We search for the thickness of a film with (10-10) faces at which the ionisation energy of InP (wurtzite) reaches 5.292 eV within 0.005 eV, using LDA calculations in the unnamed code. The available settings are limited to 3.6, 7.1, 10.7 and 14.2 Å.

We start at 3.6 Å and obtain 5.454 eV. The result at the extreme setting exceeds the target, which leaves settings on a single side. Of these, 7.1 Å is the next to run, and it returns 5.332 eV.

We extend the step to 10.7 Å, since the last change is in the right direction but insufficient. The result is 5.292 eV. This value is within the tolerance, which ends the search.